## Selection of a crystal with a given Debye temperature from crystals of three elements

Target: Debye temperature of 206.65 K, tolerance 20.00 K. Candidates: 15 crystals of three elements. Method: SevenNet-l3i5. Program: SevenNet. Calculations are made one candidate at a time.

The candidates and their mean nearest-neighbour distance, as obtained in earlier calculations:

\begin{tabular}{lrr}
\hline
candidate & structure & mean nearest-neighbour distance (Å) \\
\hline
ZrVC & R3m & 2.1032 \\
MgZn2S3 & P3m1 & 2.3724 \\
Fe3Co2Pd5 & C2/m & 2.5995 \\
MgRuO3 & R-3 & 2.0229 \\
HfAl4C4 & P-3m1 & 2.0436 \\
W5SiB2 & I4/mcm & 2.3277 \\
AlGa4N5 & R-3m & 2.1085 \\
ScAl3O6 & R-3 & 1.8983 \\
Sc2Sn2O7 & Fd-3m & 2.1012 \\
ZrHfO4 & C2/m & 2.0755 \\
Pb4SeS3 & C2/m & 3.0144 \\
VMnO4 & Cmmm & 1.9261 \\
HfCrN2 & P-6 & 2.0068 \\
LaZn2Pt3 & Cmmm & 2.7326 \\
RbIn6Ag4 & P-6m2 & 2.9964 \\
\hline
\end{tabular}

Earlier results for crystals of three elements show that those with a larger mean nearest-neighbour distance mostly have a lower Debye temperature. This guides the choice of candidates.

The search begins with RbIn6Ag4, which gives 115.83 K.

Below target. Selecting a smaller mean nearest-neighbour distance: LaZn2Pt3, mean nearest-neighbour distance 2.7326 Å, result 216.19 K.

This crystal is the one sought, and the search ends.